Reaching a set band gap in ZrHfS4 (P-3m1) by changing the biaxial strain in the (0001) plane

The question is at which biaxial strain in the (0001) plane the band gap of ZrHfS4 (P-3m1) reaches 0.67 eV, within 0.01 eV. We answer it with PBE+D3(BJ) calculations in VASP. The settings we can actually compute are -1.6, -0.8, 0, +0.8 and +1.6 %, and no others.

Starting from 0 %, we obtain 0.72 eV. This is above the target, and one run is not enough to know which way to move. At +1.6 % the result is 0.79 eV. From the last two runs, a straight line gives about −1.14 %. Closest available is −0.8 %, which gives 0.67 eV. That is inside the tolerance. No further runs are needed.